Searching crystals of three elements for a wanted band gap

Here it is shown how one of 14 crystals of three elements can be found with a band gap within 0.100 eV of 2.497 eV. Each calculation is made with rev-vdW-DF2 in VASP 6.6.1 and covers a single candidate. Before these calculations, the crystal structures had been relaxed with PBEsol.

The following table lists the mean atomic mass of each candidate, which is already known.

| candidate | mean atomic mass (u) |
|---|---|
| HfTaSi (Ima2) | 129.2 |
| Li2Nb4O11 (C2/m) | 33.0 |
| GeBi2Te4 (I-4m2) | 143.0 |
| KSbO2 (R-3m) | 48.2 |
| Mn4AlGa3 (Pmmm) | 57.0 |
| CdCuAg (Imma) | 94.6 |
| CsNbS3 (Amm2) | 64.4 |
| ZrHfS4 (P-4m2) | 66.3 |
| ScInN2 (Pmmn) | 46.9 |
| Si5GeN8 (Pm) | 23.2 |
| AlInO3 (R3c) | 38.0 |
| KLiTe (P4/nmm) | 57.9 |
| ZrInC2 (P2/m) | 57.5 |
| AlIn5N6 (Cm) | 57.1 |

Earlier results for crystals of three elements show that those with a higher mean atomic mass mostly have a smaller band gap. This is used to guide the choice of the next candidate.

To begin with, the band gap of Si5GeN8 is calculated. It is 4.072 eV. The result lies above the target. For this reason CsNbS3 is taken next, as its mean atomic mass is higher (64.4 u). A value of 0.950 eV is obtained. The next candidate is chosen with a straight line through the last two results, which meets the target at a mean atomic mass of about 44.0 u. This is closest to ScInN2 (46.9 u), which gives 1.764 eV. If a straight line is drawn through the last two results, the target is expected at a mean atomic mass of about 31.1 u. The closest candidate left is Li2Nb4O11 (33.0 u), for which 2.713 eV is obtained. By a linear estimate through the last two points, a mean atomic mass of about 36.2 u would be needed. Of the candidates not yet calculated, AlInO3 comes nearest, at 38.0 u, and its result is 2.512 eV. The target, 2.497 eV, is met within the tolerance, so the search ends with this crystal after five runs.